This search concerned the biaxial strain in the (0001) plane needed for SiGe3 (P3m1) to reach a mean nearest-neighbour distance of 2.40 Å, within 0.01 Å. The mean nearest-neighbour distance was calculated with PET-OMat-S+D3(BJ), using UPET. Runs were possible at -4.5, -3, -1.5 and 0 % and at no intermediate or further settings.

Starting at 0 %, the first result was 2.42 Å. Because stretching a crystal usually moves its atoms apart, and the value obtained so far was too high, the appropriate next setting was −3 %. It gave 2.38 Å.

Drawing a straight line through the last two results placed the target near −1.5 %. The closest setting available was −1.5 %, and it gave 2.40 Å. The search was therefore finished, having reached 2.40 Å within the tolerance.